Target: a mean nearest-neighbour distance of 1.9864 Å, with a tolerance of 0.0300 Å, from a pool of 15 crystals of three elements. We calculate candidates one by one with PBE+rVV10L in VASP 6.6.1. Here is the mean atomic mass of every candidate, which we know beforehand.

```
candidate,structure,mean atomic mass (u)
Sc2Ge2Se5,P-3m1,70.00
ScAlN2,P3m1,24.99
MoSeS,R3m,68.99
In3Sb2As,Imm2,110.48
TiSnS4,Imma,49.14
Zr2TiN3,P-3m1,45.39
MgH2O2,P-3m1,11.66
HfTeS,P3m1,112.72
ZrZnP,P-62m,62.53
MoTeS,R3m,85.20
Y3InN4,Pm-3m,54.70
NaInSe2,R-3m,73.94
Ca3BN3,P4/mmm,24.72
LiPd2Ge,Heusler,73.10
LiNbO3,R-3c,29.57
```

For crystals of three elements, earlier results point to a pattern: when the mean atomic mass is higher, the mean nearest-neighbour distance is mostly larger as well. We choose candidates with that in mind.

Starting with HfTeS, we get 2.6598 Å.

Too high. We move to a lower mean atomic mass and take MoSeS, with 68.99 u, which gives 2.4558 Å.

Since that is too high, we choose LiNbO3, with a lower mean atomic mass of 29.57 u, and obtain 1.9750 Å.

This is the crystal we were after, found after three runs.